### Screening of films with (010) faces that contain cobalt for a target net spin moment per atom

Which of 13 films with (010) faces that contain cobalt has a net spin moment per atom of 2.3 μB, to within 0.1 μB, is determined by calculating one candidate after another with PBE in Quantum ESPRESSO.

Values of mean nearest-neighbour distance from earlier calculations are given below for all candidates.

```
candidate       crystal structure                     film  mean nearest-neighbour distance (Å)
FeCoB2(010)                Pmc2_1                    3.9 Å                               1.8645
FeCoB(010)                   Ima2                    5.0 Å                               1.9917
Ti2Fe3Co5(010)                  –  10 Å, Ti at the surface                               2.4281
CoNiPt(010)                  Imm2                    9.1 Å                               2.5222
Mn2Fe3Co5(010)                  –  10 Å, Mn at the surface                               2.4196
MnFeCo2(010)                 Immm                    4.1 Å                               2.3893
Fe3Co5W2(010)                   –   10 Å, W at the surface                               2.4498
Al3CoCuRu(010)               Amm2                    4.1 Å                               2.5081
CoNiCu(010)                  Imm2                    9.0 Å                               2.4510
CoCu3Ag(010)                 Imm2                    3.7 Å                               2.5231
FeCo(010)                       –  10 Å, Fe at the surface                               2.4229
Ti2Al3Co(010)                   –  12 Å, Co at the surface                               2.6381
CoAuSe4(010)               P2_1/c                   12.0 Å                               2.4413
```

For films with (010) faces that contain cobalt, a larger mean nearest-neighbour distance has been found in earlier results to go mostly with a smaller net spin moment per atom, and the selection was guided accordingly. For CoNiPt(010), the first candidate, the net spin moment per atom is calculated to be 1.0 μB. A crystal with a smaller mean nearest-neighbour distance is required because the result lies below the target. MnFeCo2(010), with a mean nearest-neighbour distance of 2.3893 Å, is calculated next and gives 2.5 μB. Based on a straight line through the last two values, the target lies at a mean nearest-neighbour distance of approximately 2.4070 Å. The closest candidate not yet calculated is Mn2Fe3Co5(010), at 2.4196 Å, and its result is 2.4 μB. As this value lies within the tolerance of the target, the search among the crystals was concluded with this candidate.